The pressure required for RbBr (rock salt) to have a bulk modulus of 21 GPa, within a tolerance of 1 GPa, is found through a series of PBEsol calculations in Quantum ESPRESSO 7.5. Calculations are available only at the settings 0, 1.5, 3 and 4.5 GPa.

Starting at 0 GPa, the calculation returns 14 GPa. The value from the first run, made at the end of the available range, is too low. The search accordingly moves to the settings that remain on one side, beginning with 1.5 GPa, which gives 21 GPa. The result therefore matches the target of 21 GPa within the tolerance, and no further runs are needed.